To find a crystal with a volume per atom of 15.43 Å³, within 0.80 Å³, among 14 crystals of space group Cmmm that contain tin, we calculate the volume per atom of the candidates one by one, with MACE-MPA-0 in MACE.

The table below lists the known mean atomic mass of each candidate.

| candidate | mean atomic mass (u) |
|---|---|
| GeSnS2O2 | 47.9 |
| ZrSnO4 | 45.7 |
| IrSnO4 | 62.5 |
| CeNi4Sn | 82.3 |
| SnPb3Se4 | 132.0 |
| SnPb3Te4 | 156.3 |
| SiSn3O8 | 42.7 |
| SnSiO4 | 35.1 |
| GeSn3O8 | 46.4 |
| Hf3SnO8 | 65.2 |
| ZrGe3Sn2O9 | 46.0 |
| Si3SnO8 | 27.6 |
| NbSnS4 | 56.6 |
| Sr3Ru2SnO9 | 48.5 |

For crystals of space group Cmmm that contain tin, earlier results suggest that where the mean atomic mass is higher, the volume per atom is mostly larger as well. That points us toward the next candidate.

1. The first candidate is SnPb3Te4, and its volume per atom comes out as 34.76 Å³.
2. The result exceeds the target. Next comes IrSnO4, with a lower mean atomic mass of 62.5 u, and it gives 11.96 Å³.
3. From a linear estimate based on the last two results, the target lies at a mean atomic mass of about 76.8 u. The nearest remaining candidate, CeNi4Sn with 82.3 u, gives 15.56 Å³.

The search is complete after three runs, since this crystal meets the requirement.